In this example we had 11 crystals of space group P-6 and wanted to find one with a basal-plane Drude plasma energy of 2.956 eV, within 0.060 eV. We calculated the basal-plane Drude plasma energy with PBEsol in VASP, one candidate at a time.

The volume per atom of each candidate was already known from earlier calculations. We listed these values in the table below.

| candidate | volume per atom (Å³) |
|---|---|
| Ta2VN3 | 10.52 |
| Ta2MoN3 | 11.05 |
| TaWMoP3 | 14.63 |
| Ta2NbN3 | 11.25 |
| TaVMoP3 | 14.19 |
| Ta2WN3 | 11.07 |
| ZrTaVN3 | 10.86 |
| TaNbVN3 | 10.50 |
| TiTaVN3 | 10.23 |
| HfTaVN3 | 10.79 |
| TaNbMoP3 | 15.05 |

We used a trend seen in earlier results for crystals of space group P-6: those with a larger volume per atom mostly had a higher basal-plane Drude plasma energy. This guided which candidate we picked. We started with Ta2VN3. Its basal-plane Drude plasma energy was 2.807 eV. The last value was too low, so we looked for a larger volume per atom. With 11.05 Å³, Ta2MoN3 fit, and it gave 4.332 eV. We were above the target. Following the rule of thumb, we tried HfTaVN3, whose volume per atom of 10.79 Å³ is smaller. The result was 2.917 eV. Its result fell within the tolerance of the target, and we ended the search after three runs.